This search covers 11 crystals that contain oxygen. The target is a volume per atom of 10.701 Å³, within 0.200 Å³, calculated with PBE in SIESTA for one candidate at a time.

The table below gives the known mean atomic mass of every candidate.

```
candidate         mean atomic mass (u)
ZnCO3 (R-3c)                      25.1
Sr2ZrRuO6 (C2/m)                  46.4
MnCrO4 (Cmmm)                     28.5
CoAgO4 (Amm2)                     38.5
HfO2 (P4_2/nmc)                   70.2
TiFeO3 (R3c)                      30.3
NaBiSO (I4_1md)                   70.0
CuCrO2 (C2/m)                     36.9
LaSn2PbO6 (R32)                   68.0
Zn5CoO6 (P3m1)                    40.2
YHO2 (Pmn2_1)                     30.5
```

Within crystals that contain oxygen, earlier data show that crystals with a higher mean atomic mass mostly also have a larger volume per atom. This is used to direct the search.

The search begins with YHO2. Its volume per atom is calculated as 11.689 Å³.

The result exceeds the target, so the search turns to a lower mean atomic mass. With ZnCO3, whose mean atomic mass is 25.1 u, the value is 9.727 Å³.

From a straight line through the last two points, a mean atomic mass of about 27.8 u is expected to meet the target. MnCrO4 comes closest at 28.5 u and gives 9.501 Å³.

The result for MnCrO4 does not follow the rule of thumb and lies further from the target. Factors other than the mean atomic mass must matter, so the search is continued. Since the result is too low, TiFeO3 is chosen next for its higher mean atomic mass of 30.3 u. The result is 10.537 Å³.

This crystal fulfils the requirement. No further candidates are examined.